Our task is to locate the pressure that brings the minimum direct gap of FeC5O5 (C2/c) to 6.330 eV, within 0.030 eV, by means of DD-r2SCANH calculations in VASP 6.6.1. All structures entered the calculations in the form obtained from an earlier relaxation with r2SCAN+D3(BJ). The admissible settings for a run are 0, 1.5, 3 and 4.5 GPa. No other values can be treated.

A first calculation at 0 GPa gives a value of 6.870 eV. The first run was made at the extreme setting, and the value obtained is too high. Only settings on one side remain, so 3 GPa is taken next. It gives 6.351 eV. This lies within the tolerance of the target, and the search ends here after two runs.